**Search over pressure for a set density of TaNb4N5 (C2/m)**

Search for the pressure that brings the density of TaNb4N5 (C2/m) to 9.35 g/cm³, within 0.03 g/cm³, using MACE-MPA-0 calculations in MACE. Possible settings for the runs: 0, 5, 10 and 15 GPa only.

First run at 0 GPa: 9.28 g/cm³. As the value is too low and pressure raises the density, the search moves to 10 GPa. This gives 9.59 g/cm³.

With the target between the values at 0 GPa and 10 GPa, the next run is at 5 GPa. That gives 9.44 g/cm³. No setting meets the tolerance. 0 GPa and 5 GPa are neighbours and the target of 9.35 g/cm³ lies between their results, but neither is close enough. Closest is 0 GPa, at 9.28 g/cm³. A straight line between the two reaches the target at about 2.2 GPa.

The table below gives every run, in the order carried out.

<table>
<tr><th>pressure (GPa)</th><th>density (g/cm³)</th></tr>
<tr><td>0</td><td>9.28</td></tr>
<tr><td>10</td><td>9.59</td></tr>
<tr><td>5</td><td>9.44</td></tr>
</table>